## Finding the pressure that gives SiC (zinc blende) a target minimum direct gap

For SiC (zinc blende), the minimum direct gap should come to 5.157 eV, within 0.005 eV. Calculations with SCAN in VASP determine the pressure needed. Calculations are available only at the following settings: 0, 5, 10 and 20 GPa.

A first calculation at 0 GPa yields 5.066 eV. Starting at an extreme setting gave a value below the target. The remaining candidates therefore all lie on one side, and 10 GPa is tried next. The result is 5.117 eV. The linear estimate from the last two runs is about 17.8 GPa. We take 20 GPa, the nearest setting available, and obtain 5.157 eV. The search is complete, since the result now meets the target of 5.157 eV within the tolerance. It used three runs.